Progress on adjusting biaxial strain in the (001) plane to bring the volume per atom of BaTiO3 (cubic perovskite) to a target value

The question for BaTiO3 (cubic perovskite) is at which biaxial strain in the (001) plane its volume per atom reaches 12.95 Å³, within 0.02 Å³. We answer it with rigid-ion Morse calculations in LAMMPS 22 Jul 2025. The available settings are -2, -1, 0, +1 and +2 %, and any answer must come from this list.

The search begins at 0 %, with a result of 12.82 Å³. Our current value was too low. Physics helps here: stretching a crystal usually gives it more volume. That fixes the side of the next setting, +1 %, and the run there gave 12.94 Å³. The value is within the tolerance, and we stopped the search at this point, after two runs in total.